For 9 crystals of three elements, a minimum direct gap of 0.416 eV is sought, within 0.080 eV. One candidate at a time is calculated, using PBE in GPAW 26.7.0. Values of formation energy from earlier calculations are available for all candidates. They are shown here.

\begin{tabular}{lr}
\hline
candidate & formation energy (eV/atom) \\
\hline
TiSi3O8 (P3m1) & -2.74 \\
Tl3BiSe3 (R3m) & -0.35 \\
HfTiC2 (R3m) & -0.24 \\
Al2BiSb (P-4m2) & -0.06 \\
HfZnP2 (R3m) & -0.42 \\
AlIn3N4 (P3m1) & -0.17 \\
Sc2GeSe4 (I-4m2) & -1.20 \\
MgZn5O6 (Cm) & -1.62 \\
YAlN2 (R3m) & -1.13 \\
\hline
\end{tabular}

Earlier results are available for crystals of three elements. They show that those with a higher formation energy mostly have a smaller minimum direct gap, and the candidates are chosen accordingly. First, Tl3BiSe3 is calculated. The result is 0.986 eV. This is too high. So a crystal with a higher formation energy is taken next: Al2BiSb, with −0.06 eV/atom. It gives 0.368 eV. This is the crystal that was looked for, and the search ends.